Using PBEsol in VASP 6.6.1, we look for the thickness of a film with (100) faces at which Sc3InN4 (I4/mmm) reaches a minimum direct gap of 1.258 eV, allowing 0.008 eV either way. Only a fixed set of settings is available for runs, namely 4.5, 6.8, 9 and 11.3 Å.

We start at 4.5 Å and get 1.352 eV.

The first run already used the setting at one end of the range, and the result came out too high. That leaves only the settings on one side, so the next run uses 9 Å, which gives 1.227 eV.

The target lies between the results at 4.5 Å and 9 Å, so we try 6.8 Å, which lies between them. It gives 1.262 eV.

This is close enough to the target of 1.258 eV, which ends the search after three runs.